Objective: identify which of 12 crystals that contain gallium has a mean nearest-neighbour distance of 2.1764 Å, within 0.0300 Å. The mean nearest-neighbour distance is calculated for one candidate at a time with PET-OMat-S in UPET 0.3.1. Each candidate is listed with its mean atomic mass, which does not need to be calculated.

```
candidate,structure,mean atomic mass (u)
Al2GaIn2Sb5,R3m,96.2
AlGaBi2,R3m,128.7
AlGa4Sb3As2,R3m,82.1
Al3GaSb2AsP,Pm,62.5
Sc3GaN4,P-6m2,32.6
GaPt3,Cu3Au type,163.7
Ga4P3N,P-43m,48.2
Ta3Ga,Cmmm,153.1
GaIn3Sb3N,Pm,99.2
ScGaO3,I4/mcm,32.5
Al2Ga5In3As10,Pm,74.8
Sc2GaN3,I4/mmm,33.6
```

The choice is guided by earlier results for crystals that contain gallium: in these, the mean nearest-neighbour distance is mostly larger where the mean atomic mass is higher.

1. Candidate 1: Al2Ga5In3As10. Calculated mean nearest-neighbour distance: 2.5147 Å.
2. Since the value exceeds the target, the search moves to a lower mean atomic mass. Sc3GaN4, at 32.6 u, gives 2.1187 Å.
3. Assuming a linear relation between the last two points gives 38.7 u. The remaining candidate closest to this in mean atomic mass is Sc2GaN3 (33.6 u). Its value is 2.1652 Å.

The result agrees with the target of 2.1764 Å within the tolerance. This crystal is therefore the one sought, found after three runs.